Which of 9 crystals of three elements has a minimum direct gap of 2.76 eV, within 0.10 eV? The minimum direct gap is calculated for one candidate at a time, with PBEsol in Quantum ESPRESSO 7.5.

Listed below, for each candidate, is the volume per atom as obtained in earlier calculations.

```
candidate         volume per atom (Å³)
Sc2Si2O7 (C2/m)                  11.46
HfPbO3 (Amm2)                    14.18
Zr3HfO8 (C222)                   14.13
PbZrO3 (P4mm)                    14.41
NaScTe2 (I4/mcm)                 29.68
Hg2IBr (I4mm)                    32.11
Mg4Ta2O9 (P-3c1)                 10.78
KGaSe2 (I-42d)                   28.12
TaVO5 (Pm)                       12.30
```

Among crystals of three elements, a larger volume per atom has mostly been found together with a smaller minimum direct gap in earlier results, and the selection was guided accordingly.

The search begins with Zr3HfO8, which gives 4.06 eV. With the result too high, KGaSe2 is taken next, as its volume per atom of 28.12 Å³ is larger. It gives 1.73 eV. A crystal with a smaller volume per atom is required, as the last value is too low. PbZrO3, whose volume per atom is 14.41 Å³, yields 2.60 eV. Since the value is too low, a candidate with a smaller volume per atom is chosen. HfPbO3 (14.18 Å³) gives 2.82 eV. The target of 2.76 eV is matched within the tolerance by this crystal, and the search was closed after four runs.